Finding the pressure that gives AlB3N4 (P-6m2) a chosen density

The pressure is varied until the density of AlB3N4 (P-6m2), calculated with r2SCAN+D4 in VASP 6.6.1, lies within 0.005 g/cm³ of 2.339 g/cm³. Calculations are available only at 0, 0.5, 1 and 1.5 GPa.

At 0 GPa, the first run gives 2.238 g/cm³.
So far the result is too low, and pressure raises the density. The search therefore continues with 0.5 GPa, giving 2.275 g/cm³.
Through the last two results, a straight line meets the target at about 1.36 GPa, so the next run is at 1.5 GPa. It gives 2.338 g/cm³.
The result is within the tolerance, and no further run is needed.